Out of 9 crystals that contain bismuth, the goal is one with a formation energy of −0.99 eV/atom, within 0.09 eV/atom. Candidates are calculated one after another with SevenNet-l3i5 in SevenNet.

Earlier calculations give the following volumes per atom for the candidates:

| candidate | structure | volume per atom (Å³) |
|---|---|---|
| TaBiO4 | Pmn2_1 | 14.55 |
| KBiO2 | P6_3/mmc | 21.27 |
| Ba2TaBiO6 | Fm-3m | 16.40 |
| K2Pb3Bi | R-3m | 36.89 |
| YGaRu3Bi | P-6m2 | 19.22 |
| GaBiO4 | P3_121 | 17.12 |
| NaZr2BiO6 | C2/m | 17.12 |
| Ca2TaBiO6 | P2_1/c | 14.22 |
| Bi4PIO4 | C2/m | 20.47 |

Earlier results for crystals that contain bismuth show that those with a larger volume per atom mostly have a higher formation energy. That is a useful guide when choosing the next candidate.

The first candidate is Ba2TaBiO6, and its formation energy comes out at −2.53 eV/atom. That is too low, so the next candidate should have a larger volume per atom: KBiO2, with 21.27 Å³. It gives −1.07 eV/atom. So this crystal is the one, found after two runs.